For AuI (P4_2/ncm), we search for the biaxial strain in the (001) plane that gives a minimum direct gap of 1.69 eV within 0.01 eV, using LDA in FLEUR. The calculations start from structures already relaxed with PBE+D3(BJ). The data set contains runs at 0, +1.5, +3 and +4.5 % only.

We start at +1.5 % and obtain 1.60 eV.
Too low, but one run leaves the direction unknown. We therefore run at +3 %, which yields 1.70 eV.
This lies within the tolerance, so the search stops.